This search covers 17 crystals that contain silver. The target mean nearest-neighbour distance is 2.1441 Å, within 0.0400 Å. Candidates are calculated one after the other with MACE-MPA-0 in MACE. The candidates, with their known mean atomic mass:

```
candidate             mean atomic mass (u)
Al4Ag (R-3m)                          43.2
MnIn2AgSeS3 (Cm)                      70.9
AgSb3 (Cu3Au type)                   118.3
Mn2AlAgO6 (P4/mmm)                    34.1
Al2CuAgTe4 (I-42m)                    92.0
Sr2GaAgO4 (P4/mmm)                    52.1
NiAgMo2 (Pmm2)                        89.6
Ag2PtSn (F-43m)                      132.4
CuAgPtIr (P3m1)                      139.7
LiTa2AgO6 (R-3)                       57.3
AlAgO2 (P6_3/mmc)                     41.7
Li2AlAg (F-43m)                       37.2
Rb2NaTi2AgO6 (C2)                     41.1
Ag3Sn (P6_3/mmc)                     110.6
GaAgO2 (P6_3/mmc)                     52.4
NaAgH2O2 (Pm)                         27.5
Ag2Au3Pd4Sn3 (P-3m1)                 132.4
```

For crystals that contain silver, earlier results link mean atomic mass and mean nearest-neighbour distance. A higher mean atomic mass mostly comes with a larger mean nearest-neighbour distance. The choice below follows this. Run 1 is for MnIn2AgSeS3. It gives 2.4789 Å. Too high. So the next candidate has a lower mean atomic mass. This is AlAgO2, at 41.7 u. Result: 1.9937 Å. A straight line through the last two results puts the target at a mean atomic mass of about 50.8 u. Closest among those left is Sr2GaAgO4 (52.1 u), which gives 2.1592 Å. This is the crystal we were looking for. No further candidate is needed.